Screening of crystals that contain iron for a given transverse speed of sound

Which of 9 crystals that contain iron has a transverse speed of sound of 2.732 km/s, within 0.030 km/s? Candidates are run in turn with EAM in LAMMPS 22 Jul 2025.

Earlier calculations give the following values of mean nearest-neighbour distance for the candidates.

```
candidate	structure	mean nearest-neighbour distance (Å)
Fe2CoNi2Pt3	Cmmm	2.545
Fe3Co4Pd	Pm	2.444
Fe2CoPt	Cmmm	2.558
Fe4Co3Ni	I4/mmm	2.454
Fe2CoNi2	I4/mmm	2.505
Fe3Co3Ni4Pd2	Cm	2.530
FeNi2Pt	Pm	2.523
Fe4Co2NiPt	C2/m	2.502
FeNi2Pt	Pmma	2.483
```

For crystals that contain iron, earlier results link a larger mean nearest-neighbour distance to a mostly lower transverse speed of sound. The next candidate is chosen on that basis.

The search begins with Fe2CoPt, for which the result is 1.857 km/s.

Since the result is below target, Fe4Co3Ni is chosen for its smaller mean nearest-neighbour distance of 2.454 Å. It gives 2.714 km/s.

This is the crystal that was looked for, and the search ends.